The aim is to identify, among 11 crystals of space group R3c, one whose electronic permittivity equals 4.6 within 0.1. Each candidate is calculated separately in the unnamed code using PBEsol. Earlier calculations provide the minimum direct gap for every candidate, as given in the following table.

```
candidate  minimum direct gap (eV)
AlBiS3                       1.743
ScGaO3                       3.961
ZnGeO3                       1.665
LiNbO3                       3.535
SrZrO3                       3.806
AlBiO3                       2.943
CaTiO3                       2.947
Li3BiS3                      2.684
NaTaO3                       2.806
MgSiO3                       5.496
MgTiO3                       3.652
```

In earlier results for crystals of space group R3c, those with a larger minimum direct gap have, for the most part, a lower electronic permittivity. The selection of candidates takes this into account.

Calculated first, LiNbO3 gives an electronic permittivity of 5.4.

That is too high, so the next candidate has a larger minimum direct gap: ScGaO3, at 3.961 eV. It gives 4.7.

The result is within the tolerance, and the search ends with this crystal.